The target is a volume per atom of 22.684 Å³ for Si3Ge4Sn (R3m), with a tolerance of 0.060 Å³, and the setting to be varied is the biaxial strain in the (10-10) plane. The calculations are done with PBEsol in SIESTA 5.4.2. Only the settings -3.6, -2.4, -1.2 and 0 % are available for the runs.

Starting at 0 %, the calculation returns 23.504 Å³. Stretching a crystal usually gives it more volume, as is known from physics. With the current value too high, this fixes the side on which the next setting lies, and −2.4 % was therefore run. Its result was 22.712 Å³. This result lies close enough to the target, so no further runs are needed.